The aim here is a volume per atom of 17.34 Å³ for Bi2SO2 (Pnnm), accurate to 0.01 Å³, and the setting to vary is the strain along [001] under uniaxial stress. All runs use PBEsol in the unnamed plane-wave code. The calculations are limited to a fixed set of settings, namely -0.5, 0, +0.5 and +1 %, and no values in between are available.

At 0 %, the starting point, the result is 17.38 Å³.

The value so far is too high. Since stretching a crystal usually gives it more volume, the next setting should lie on the side this indicates, and so we take -0.5 %, which gives 17.34 Å³.

That lies within the tolerance of the target, so the search ends here.